It was to be determined which of 11 crystals that contain silicon has a band gap of 2.822 eV within 0.200 eV. Candidates were calculated one after the other using ABINIT at the LDA level. All structures had been relaxed previously, using r2SCAN. Known values of the mean atomic mass for the candidates are listed as follows.

| candidate | structure | mean atomic mass (u) |
|---|---|---|
| ZrSiC2 | Pmm2 | 35.83 |
| SiGeO4 | P2_1 | 27.45 |
| TiSiO4 | P321 | 23.32 |
| Co3IrSi4 | R3 | 60.17 |
| Hf2SiSnO8 | Cmm2 | 52.65 |
| TaNbSi2 | R-3m | 82.51 |
| SiGeSn2Se4S4 | C2 | 65.19 |
| SiSn | P3m1 | 73.40 |
| TiSiC2 | P6_3mc | 24.99 |
| Mg4TiSiO8 | F-43m | 21.51 |
| Si3As4 | P-43m | 54.85 |

The selection is guided by earlier results for crystals that contain silicon, in which a higher mean atomic mass mostly went with a smaller band gap. The calculations began with SiGeO4, whose band gap came out as 4.393 eV. Since the last result was too high, a candidate with a higher mean atomic mass was taken. For Hf2SiSnO8 (52.65 u), 2.893 eV was obtained. The target of 2.822 eV is thus met within the tolerance, and the search is concluded after two runs.